Selecting a crystal with a target maximum instantaneous d-shell moment from crystals that contain indium

Among 8 crystals that contain indium, the aim was to find one with a maximum instantaneous d-shell moment of 1.433 μB within 0.060 μB. The maximum instantaneous d-shell moment was calculated for one candidate at a time with PBEsol+DMFT in w2dynamics 1.1.5 on the bands of Quantum ESPRESSO 7.5. These calculations were performed on structures previously relaxed with r2SCAN. The DMFT results are for the paramagnetic state at 600 K. Previously calculated values of the maximum lasting d-shell moment for the candidates are summarised below.

| candidate | structure | max. lasting moment of a d shell (μB) |
|---|---|---|
| In3Fe | P4_2/mnm | 0.409 |
| InAuPd2 | P4/mmm | 0.015 |
| Cr4GaIn | P4/nmm | 0.952 |
| In2NiAgAu | P3m1 | 0.116 |
| InNi2Cu | I4/mmm | 0.053 |
| Zr6In2Ni | P-62m | 0.042 |
| InNiCu2 | P4/mmm | 0.077 |
| InFe6Pb5 | Imm2 | 2.044 |

Earlier results for crystals that contain indium had shown a tendency for those with a larger maximum lasting d-shell moment to have a larger maximum instantaneous d-shell moment as well, and the search made use of this.

1. For InNiCu2, the first crystal calculated, the result was 0.951 μB.
2. The result was too low, so a crystal with a larger maximum lasting d-shell moment was chosen next: In3Fe, with a maximum lasting d-shell moment of 0.409 μB. It gave 1.830 μB.
3. According to a linear estimate, the target corresponded to a maximum lasting d-shell moment of about 0.259 μB. The next candidate was In2NiAgAu (0.116 μB), which gave 0.977 μB.

The search ended without a match. From the results obtained and the rule that guided the search, the maximum lasting d-shell moment of the wanted crystal was expected to lie between 0.116 μB and 0.409 μB, but none of the untried candidates fell in that range. The closest result was that of In3Fe, at 1.830 μB.